The aim here is to find the pressure that gives AlGa3Sb2N2 (Cm) a density of 5.77 g/cm³, within 0.03 g/cm³. I ran the calculations with PBEsol in SIESTA. The available settings are 0, 1.5, 3 and 4.5 GPa. No runs are possible between or beyond these values.

The first run, at 3 GPa, gave 6.18 g/cm³. The current value is too high. Pressure raises the density, so I chose 0 GPa as the next setting. It gave 5.77 g/cm³. Since this lies within the tolerance, no further runs were needed. The search took two runs in total.